The biaxial strain in the (0001) plane required for a given volume per atom of KCaCO3F (P-6m2)

This entry determines the biaxial strain in the (0001) plane at which KCaCO3F (P-6m2) attains a volume per atom of 13.383 Å³, within a tolerance of 0.040 Å³. The calculations use WC and were run in SIESTA 5.4.2. Calculations can be performed only at the following settings: -3.6, -2.4, -1.2 and 0 %.

The initial run is made at 0 %. It gives 14.137 Å³. The value obtained so far is too high. Since stretching a crystal usually gives it more volume, the next run is made at -1.2 %, which gives 13.883 Å³. Drawing a straight line through the two most recent results, one expects the target at roughly -3.6 %. At -3.6 %, the nearest setting to this, the value is 13.386 Å³. This result agrees with the target of 13.383 Å³ within the tolerance, and the search ends after three runs.